## Finding the share of Pb replaced by Hg at which PbTe (rock salt) reaches a target mean nearest-neighbour distance

Which share of Pb replaced by Hg gives PbTe (rock salt) a mean nearest-neighbour distance of 3.2485 Å, allowing 0.0100 Å? The answer comes from calculations with r2SCAN, run in VASP. Runs can only be done at 0, 25, 50, 75 and 100 %. Nothing in between is available.

Starting at 50 %, the calculation returns 3.1644 Å. The value is below the target. To find the direction, a second run is made at 100 %, giving 3.0478 Å.

The linear estimate from the last two runs puts the target near 14 %. We run at 25 %, the closest setting, and obtain 3.2189 Å. Not far enough yet, so the search moves on to 0 %, which gives 3.2677 Å. No available setting meets the tolerance. The neighbours 0 % and 25 % bracket 3.2485 Å, and of these 0 % comes closest at 3.2677 Å. Linear interpolation puts the target near 10 %.